# K2TaNbO6 (P4/mmm): locating the pressure that yields a chosen minimum direct gap

For K2TaNbO6 (P4/mmm), the pressure is sought at which the minimum direct gap equals 1.97 eV to within 0.01 eV. The minimum direct gap is calculated with PBEsol using VASP 6.6.1. No settings other than 0, 2, 4 and 8 GPa could be computed in this series.

A first calculation was made at 0 GPa. It gave 1.94 eV.

Since the first run already sat at the end of the range and fell short of the target, the only settings left to test are on the opposite side. Setting 2 GPa was taken next and gave 1.97 eV. The result agrees with the target of 1.97 eV within the tolerance, so no further runs are needed. The search took two runs.